# How the biaxial strain in the (0001) plane sets the volume per atom of ZnTe (P6_422)

The aim here is to find the biaxial strain in the (0001) plane at which ZnTe (P6_422) has a volume per atom of 26.155 Å³, give or take 0.040 Å³, using calculations with r2SCAN in GPAW 26.7.0. Any answer has to come from a short list, since runs are available at 0, +0.75, +1.5 and +2.25 % and nowhere in between.

We begin at 0 %, which yields 25.667 Å³. Because stretching a crystal usually gives it more volume, a value that is too low points towards +1.5 %. Running that setting yields 26.145 Å³. That lies within the tolerance, and no further runs are needed.